Finding the biaxial strain in the (110) plane that gives TiVO4 (I-4m2) a chosen in-plane stress

This search uses PET-OMat-S in UPET to find the biaxial strain in the (110) plane at which TiVO4 (I-4m2) reaches an in-plane stress of 4.661 GPa within 0.500 GPa. The available settings are -2.4, -1.2, +1.2 and +2.4 %. Any answer therefore has to be one of these values.

We begin at +1.2 % and obtain 2.410 GPa.

The result so far is too low. Since more stretching needs more tensile stress, the next setting should lie on the side that corrects this, so we ran +2.4 %, which gave 4.511 GPa. That is close enough to the target of 4.661 GPa, and no further runs were needed. In total the search took two runs.